Dependence of the density of states near the Fermi level of Co3Ir2 (Immm) on biaxial strain in the (001) plane

The question addressed is at which biaxial strain in the (001) plane the density of states near the Fermi level of Co3Ir2 (Immm) comes to 0.988 states/eV per atom, within 0.005 states/eV per atom. It is answered with r2SCAN calculations in VASP 6.6.1. All structures had previously been relaxed using PBE. The available settings are limited to -2.25, -1.5, -0.75 and 0 %.

The initial calculation is performed at −1.5 % and yields 1.023 states/eV per atom.

The value exceeds the target. Since the direction is not known from a single run, a second run is made at −0.75 %, giving 1.055 states/eV per atom.

A straight-line estimate through the last two points gives about −2.32 %. The nearest available setting is −2.25 %, and it yields 0.991 states/eV per atom.

This lies within the tolerance of the target, and the search is stopped here.